Which of 13 crystals of space group P2_1/c has a formation energy of -0.1828 eV/atom, within 0.0200 eV/atom? We calculate the formation energy one candidate at a time with r2SCAN+D3(BJ) in VASP 6.6.1.

We already have the mean nearest-neighbour distance of every candidate from earlier calculations. The table shows them.

| candidate | mean nearest-neighbour distance (Å) |
|---|---|
| As2S3 | 2.27 |
| VF4 | 1.81 |
| Se3Cl2 | 2.30 |
| Te3Cl2 | 2.59 |
| GeSeS | 2.27 |
| ZnSnN2 | 2.02 |
| GeSe2 | 2.36 |
| P2Se3 | 2.28 |
| C5Br4 | 1.61 |
| ZnC2S4 | 1.72 |
| H3C4S | 1.20 |
| S3Cl2 | 2.09 |
| H4C5 | 1.12 |

We use a trend from earlier results for crystals of space group P2_1/c: where the mean nearest-neighbour distance is larger, the formation energy is mostly lower. The search begins with Se3Cl2. The result is -0.2527 eV/atom. Since the result is too low, the next candidate has a smaller mean nearest-neighbour distance: As2S3, at 2.27 Å, giving -0.2276 eV/atom. This is too low, so we pick a crystal with a smaller mean nearest-neighbour distance: S3Cl2, at 2.09 Å. It gives -0.1866 eV/atom. The result meets the target of -0.1828 eV/atom, so this is our crystal.